## Minimum direct gap as a selection criterion within crystals that contain zinc

This section describes a search among 11 crystals that contain zinc for a minimum direct gap of 3.95 eV, within a tolerance of 0.10 eV. Each candidate was calculated in turn with LDA as implemented in Quantum ESPRESSO. Before these calculations, the structures were relaxed with a different method, PBEsol. The table below lists the mean atomic mass of each candidate, which is already known.

```
candidate     structure  mean atomic mass (u)
ZnBe3Se4            R3m                  51.0
ZnBe2N2           P-3m1                  22.3
Mg2ZnO3          I4/mmm                  27.0
MgZn2O3            P3m1                  33.8
MgZnTl2H6         Fm-3m                  50.4
V2ZnO6               C2                  29.3
Zn2Pb2TeSe2S       P3m1                 107.8
ZnCdTeSe            R3m                  96.1
Zn4CdS5             R3m                  53.4
ZnPbS2               Cm                  84.2
ZnAl2O4          spinel                  26.2
```

Earlier results for crystals that contain zinc show that those with a higher mean atomic mass mostly have a smaller minimum direct gap. We use this to guide the choice of candidates.

A first calculation for Zn2Pb2TeSe2S gives 1.13 eV. Too low a value calls for a lower mean atomic mass. The next candidate is MgZn2O3, at 33.8 u, and it gives 1.20 eV. The value lies below the target. A crystal with a lower mean atomic mass is therefore next: ZnAl2O4, whose mean atomic mass is 26.2 u. It gives 4.01 eV. This crystal is the one we were looking for, and the search ends here.